## Tuning the volume per atom of Mg2CdAg (Heusler) through the pressure

The aim of this part of the work was to locate the pressure for which the volume per atom of Mg2CdAg (Heusler) equals 17.15 Å³ within a tolerance of 0.09 Å³. The calculations were carried out with PET-MAD-S 1.6 in UPET. Since runs are possible only at 0, 2, 4 and 8 GPa, the answer is restricted to these values.

An initial calculation at 0 GPa yields 19.05 Å³. It is known that pressure lowers the volume per atom. As the current result was too high, this pointed to 2 GPa as the next setting, and the run there gave 18.45 Å³.

Drawing a straight line through the last two points suggests that the target is reached at roughly 6.3 GPa. At the nearest available setting, 8 GPa, the calculation yields 17.17 Å³. This is close enough to the target of 17.15 Å³ to fall within the tolerance, which ended the search.